A search over crystals of space group P-43m for a target Young's modulus

We have 12 crystals of space group P-43m. We want one with a Young's modulus of 41 GPa, give or take 9 GPa. Each candidate is calculated separately with PBEsol in Quantum ESPRESSO. Earlier calculations already give the mean nearest-neighbour distance for each candidate. The table shows them.

```
candidate   mean nearest-neighbour distance (Å)
V4Co4SiGe3                                 2.34
Cu4I3Cl                                    2.43
Cd3HgSe4                                   2.64
In3BP4                                     2.23
Na3LiCl4                                   2.50
MgZn3O4                                    1.97
Ga3InN4                                    1.98
Y3ScPt4Sb4                                 2.78
Zn3BeSe4                                   2.32
Na3LiI4                                    2.87
GaIn3P4                                    2.44
Na3LiBr4                                   2.65
```

For crystals of space group P-43m, a larger mean nearest-neighbour distance mostly goes with a lower Young's modulus. That is what earlier results show. So it guides which candidate we pick.

Take Zn3BeSe4 first. It gives 86 GPa. Too high. We move to Na3LiCl4, whose mean nearest-neighbour distance is larger at 2.50 Å. That gives 10 GPa. Draw a straight line through the last two results. It puts the target at a mean nearest-neighbour distance of about 2.43 Å. Of the crystals left, Cu4I3Cl comes nearest, at 2.43 Å. It gives 42 GPa. This meets 41 GPa within the tolerance. So the search has found its crystal.